**Candidates from crystals of space group P2/m with a prescribed formation energy**

Which of 10 crystals of space group P2/m has a formation energy of −1.0059 eV/atom within 0.0500 eV/atom? To answer this, candidates were calculated one after another using PBEsol as implemented in VASP 6.6.1.

The following table lists, for each candidate, the mean nearest-neighbour distance established in earlier calculations.

| candidate | mean nearest-neighbour distance (Å) |
|---|---|
| Sc2AlGaN4 | 2.1141 |
| Ge6TeSe2S3 | 2.7344 |
| Al3Ni2Ag | 2.4702 |
| Y2AlInN4 | 2.2503 |
| FeCo2Pd | 2.5466 |
| In2Au3Pd2Ge3 | 2.6573 |
| Al3Cu2Ag | 2.6102 |
| ScVMo2 | 2.6489 |
| ScInAg2S4 | 2.3836 |
| Al7Co5Pt2 | 2.4688 |

Earlier results for crystals of space group P2/m show that those with a larger mean nearest-neighbour distance mostly have a higher formation energy, and this trend was used to guide the choice of candidates. The first candidate is Ge6TeSe2S3, for which the formation energy comes out at −0.1861 eV/atom. The value lies above the target. The next candidate, ScInAg2S4, has a smaller mean nearest-neighbour distance of 2.3836 Å and yields −0.7747 eV/atom. Joining the last two points by a straight line suggests a mean nearest-neighbour distance of roughly 2.2458 Å. We therefore calculated Y2AlInN4 (2.2503 Å), the closest of those left, obtaining −1.1063 eV/atom. After three runs, the search was stopped without a match. On the basis of the results obtained and the rule used to guide the search, the crystal sought should have a mean nearest-neighbour distance between 2.2503 Å and 2.3836 Å, but none of the untried candidates falls within this range. The closest value found was that of Y2AlInN4, at −1.1063 eV/atom.